At which biaxial strain in its plane does the mean nearest-neighbour distance of Zr2VWSe8 (single layer) reach 2.5944 Å, within 0.0010 Å? Calculations with MACE-MPA-0 in MACE answer this. The available settings are 0, +1.2, +2.4 and +3.6 %. No others can be used.

The search begins at +2.4 %, with a result of 2.6013 Å.
The current result is too high. Because stretching a crystal usually moves its atoms apart, the search turned to +1.2 %, which gave 2.5945 Å.
This is within the tolerance, and the search ends.